**The pressure that gives SiO2 (P4_32_12) a chosen minimum direct gap**

The task is to find a pressure for SiO2 (P4_32_12). At that pressure, the minimum direct gap should be 5.728 eV, within 0.006 eV. Calculations with PBEsol in GPAW answer this. The settings at which a calculation may be performed are restricted to 0, 2.5, 5, 7.5 and 10 GPa.

The first result is 5.632 eV. It comes from the run at 2.5 GPa. The value is too low. With one run, the direction is open. A second run at 5 GPa yields 5.684 eV. A linear estimate from the last two runs points to about 7.1 GPa. The run at 7.5 GPa is the nearest possible. Its value is 5.710 eV. The last two runs give a straight line. That line hits the target at roughly 9.2 GPa. So the next run is at 10 GPa. It yields 5.724 eV. The target is met within the tolerance. That ends the search after four runs.